The search here runs through 13 crystals of two elements, looking for a phonon-limited resistivity at 300 K of 16.2 μΩ cm within 2.0 μΩ cm. Each candidate is calculated in turn with PBEsol, using the unnamed plane-wave code. Previous calculations supply the Drude plasma energy for all of the candidates, collected here.

| candidate | structure | Drude plasma energy (eV) |
|---|---|---|
| Rh5Mo | P-62m | 5.295 |
| Ti3Ru2 | I4/mmm | 3.954 |
| NbSi2 | I4/mmm | 5.332 |
| AlAg | R-3m | 8.079 |
| TiH2 | I4/mmm | 3.181 |
| Ta3Mo | P4/mmm | 8.191 |
| Cu2Ag | cubic Laves | 6.838 |
| ScCd | CsCl type | 4.161 |
| LiLu | CsCl type | 3.770 |
| SnP | rock salt | 8.916 |
| NbGa3 | I4/mmm | 2.296 |
| AlRu5 | P-62m | 4.326 |
| NbN | Cm | 2.668 |

Earlier results for crystals of two elements show that those with a higher Drude plasma energy mostly have a lower phonon-limited resistivity at 300 K, which helps guide the choice.

First up is AlRu5, with a result of 54.9 μΩ cm. Since the value is above the target, SnP follows, its Drude plasma energy of 8.916 eV being higher. It returns 7.0 μΩ cm. By a linear estimate from the last two results, the target lies near a Drude plasma energy of 8.034 eV. The closest remaining candidate is AlAg, at 8.079 eV, which yields 7.1 μΩ cm. Below the target, then. Next in line is Cu2Ag, chosen for its lower Drude plasma energy of 6.838 eV, and it gives 4.2 μΩ cm. That result for Cu2Ag does not fit the rule of thumb, showing that more than Drude plasma energy is at play. More candidates remain to be tried. Since the value is below the target, NbSi2 follows, its Drude plasma energy of 5.332 eV being lower. It returns 11.7 μΩ cm. To bring the value up, a crystal with a lower Drude plasma energy is chosen: Rh5Mo, at 5.295 eV. It gives 15.6 μΩ cm. This is the crystal the search was looking for, found after six runs.